Which of 13 crystals that contain oxygen has a Young's modulus of 510.1 GPa, within 8.0 GPa? We calculate the Young's modulus with SevenNet-0 in SevenNet, one candidate at a time. For each candidate we already have the volume per atom from previous calculations:

```
candidate           volume per atom (Å³)
ZrHfSiGeO8 (Pmmm)                 11.116
Ca2NbSnO6 (P4/mmm)                13.503
Sc2TaNbO8 (Immm)                  12.287
Ti3NbO8 (C222)                    12.215
HfSiSn2O8 (Cmm2)                  11.374
NiSnBi2O6 (R3)                    13.626
HfTiCO (P4/mmm)                   11.193
Hf2CO (P-3m1)                     12.286
SiO2 (rutile)                      8.034
CaZn2CdO4 (Pm)                    14.434
HfTiTaNbO8 (P-1)                  12.047
La5YO9 (P3m1)                     16.170
BaSrTiNbO6 (Pmmm)                 13.390
```

We can narrow the search with a trend seen in earlier results for crystals that contain oxygen: those with a larger volume per atom mostly have a lower Young's modulus.

A first calculation for HfSiSn2O8 gives 262.4 GPa. Too low. The next choice is SiO2, with a smaller volume per atom of 8.034 Å³, and it yields 509.2 GPa. This result meets the tolerance, so this crystal is the one we wanted.